Selecting from crystals of four elements by minimum direct gap

r2SCAN calculations in VASP, one candidate at a time, are used to find which of 9 crystals of four elements has a minimum direct gap of 2.81 eV to within 0.09 eV. Geometry relaxation was done separately, with PBEsol. The table lists the mean atomic mass, known beforehand, for each candidate.

<table>
<tr><th>candidate</th><th>mean atomic mass (u)</th></tr>
<tr><td>Ga4SbAs2P (P-42m)</td><td>72.7</td></tr>
<tr><td>La2ZrZnO6 (R-3)</td><td>53.0</td></tr>
<tr><td>Ag2SnPbTe4 (I-4)</td><td>131.5</td></tr>
<tr><td>K2SnAs2S6 (P-3)</td><td>49.0</td></tr>
<tr><td>SiGe3Sn2N8 (C2/m)</td><td>42.5</td></tr>
<tr><td>GaInSbP (P3m1)</td><td>84.3</td></tr>
<tr><td>La2HSe2I (Pmm2)</td><td>93.9</td></tr>
<tr><td>CuAgB2H8 (P3m1)</td><td>16.8</td></tr>
<tr><td>Sc2AlBN4 (Cm)</td><td>23.0</td></tr>
</table>

In earlier results for crystals of four elements, mean atomic mass and minimum direct gap mostly move in opposite directions: a higher mean atomic mass goes with a smaller minimum direct gap. The next candidate is chosen on that basis.

The search starts at K2SnAs2S6, which gives a minimum direct gap of 2.00 eV.

Below target. Next is Sc2AlBN4, with a lower mean atomic mass of 23.0 u: 2.82 eV.

The result is close enough to 2.81 eV, and the search ends with this crystal.